Finding the pressure at which LiICl2 (R-3m) reaches a target lattice parameter c

Sought: the pressure that brings the lattice parameter c of LiICl2 (R-3m) to 9.551 Å, within 0.004 Å. Each run uses PET-OMat-S+D3(BJ) in UPET. Runs are restricted to 0, 1.5, 3 and 4.5 GPa, and the search is confined to these settings.

The search begins at 0 GPa, with a result of 9.573 Å.

It is known that pressure usually shortens the lattice parameters. Because the current value is too high, the next run used 1.5 GPa and obtained 9.552 Å. That result is within the tolerance, and the search stops after two runs.